This memo describes a search for the pressure at which K2NbSbO6 (P4/mmm) has a band gap of 0.90 eV, with a tolerance of 0.06 eV. The calculations use PBEsol in VASP. Calculations are available only at the following settings: 0, 5, 10, 15 and 20 GPa.

The first run, at 0 GPa, gives 0.58 eV. With the first run at the limit of the range giving too low a value, the remaining settings all lie on one side of it. Of these, 5 GPa is taken next. The result is 0.90 eV. This is within tolerance. The setting 5 GPa, giving 0.90 eV, is therefore accepted after two runs.